Working out the pressure needed for a given lattice parameter c in CaZr2PbO6 (Amm2)

What we set out to find was the pressure that brought the lattice parameter c of CaZr2PbO6 (Amm2) to 7.818 Å within 0.020 Å, using PBEsol calculations in Quantum ESPRESSO 7.5. Only the settings 0, 4, 8 and 16 GPa are admissible for the calculations.

We opened with a run at 0 GPa. It returned 8.329 Å. At this point the value was too high. We knew that pressure usually shortens the lattice parameters, so we moved to 4 GPa, which gave 8.155 Å. From the last two runs, a linear estimate gave about 11.7 GPa. We could not run exactly there, so we took 8 GPa and got 8.028 Å. Going by a straight line through the two latest results, the target sat at roughly 14.6 GPa. The closest setting on offer was 16 GPa, which came out at 7.830 Å. This was close enough to 7.818 Å, so no further runs were needed.